# Adjusting biaxial strain in the (0001) plane to reach a chosen volume per atom in Mg6BiAs3 (R-3m)

For Mg6BiAs3 (R-3m), I searched for the biaxial strain in the (0001) plane that brings the volume per atom to 25.010 Å³ ± 0.020 Å³. All runs used PBEsol in VASP 6.6.1. The available settings are limited to -1.5, -0.75, 0, +0.75 and +1.5 %, and I have no runs at any other value.

At +1.5 %, the first result was 25.045 Å³. At this point the result is too high. I know that stretching a crystal usually gives it more volume, so the next setting to try is 0 %. It gave 24.875 Å³. Since 0 % and +1.5 % bracket the target, I tried +0.75 %, between them, and got 25.002 Å³. The result lies within the tolerance of the target, so no further runs are needed.

The table below lists all runs described above in the order in which I made them.

```
strain (%)  volume per atom (Å³)
1.5                       25.045
0                         24.875
0.75                      25.002
```